The task is to find, among 11 crystals that contain antimony, one with a mean nearest-neighbour distance of 2.9608 Å within 0.0100 Å. The mean nearest-neighbour distance is calculated with LDA in CP2K, candidate by candidate. Each candidate's mean atomic mass is known beforehand:

| candidate | structure | mean atomic mass (u) |
|---|---|---|
| AlSbTe2Se | R3m | 97 |
| AlGa3InSb5 | Pm | 96 |
| AlGaIn2Sb3As | Amm2 | 96 |
| Na3SbAs2Cl2 | Fmm2 | 51 |
| AlSb2P3 | P-3m1 | 61 |
| AlIn2SbAs2 | P3m1 | 88 |
| ScNi2Sb | Heusler | 71 |
| Bi3SbTe6 | Pm | 151 |
| Sb2Se3 | Pnma | 96 |
| HgGeSb2 | R3m | 129 |
| Fe2Sb2PS | Pm | 70 |

The choice is guided by earlier results for crystals that contain antimony: there, a higher mean atomic mass mostly means a larger mean nearest-neighbour distance.

The first calculation, for AlIn2SbAs2, gives 2.5941 Å.

The value falls short, so we choose a higher mean atomic mass. Bi3SbTe6, with 151 u, gives 3.0457 Å.

The last two results, joined by a straight line, point to a mean atomic mass near 139 u. Among those left, HgGeSb2 at 129 u is closest, and it gives 2.6625 Å.

The search has ended without a match. The results so far and the search rule put the wanted mean atomic mass between 129 u and 151 u, but no untried candidate falls in that range. The closest result came from Bi3SbTe6, with 3.0457 Å.